Calculations with LDA in SIESTA 5.4.2 were used to find the pressure that brings the lattice parameter a of BN (R3m) to 2.4958 Å within 0.0004 Å. Calculations are available only at 0, 1.5, 3 and 4.5 GPa.

The first run, at 0 GPa, gives 2.5044 Å.

It is known that pressure usually shortens the lattice parameters. As the value so far is too high, the next run used 3 GPa and yielded 2.4985 Å.

A linear estimate based on the last two runs gives about 4.4 GPa. Of the available settings, 4.5 GPa is closest. It yields 2.4957 Å.

The result agrees with the target of 2.4958 Å within the tolerance, so no further runs were made.